Using GPAW with LDA, we search for the biaxial strain in the (001) plane at which the maximum atomic spin moment of FeCoB (Ima2) equals 1.652 μB within 0.005 μB. Calculations are possible at -1.5, -0.75, 0, +0.75 and +1.5 %, but not at any setting in between.

At 0 %, the first calculation gives 1.703 μB.

This is too high. With only one run it is not clear which way to go, so a second run is made at -1.5 %. It gives 1.650 μB.

This is within the tolerance, so the search stops here.

Interpolated between the runs, the value of exactly 1.652 μB lies at about -1.443 %.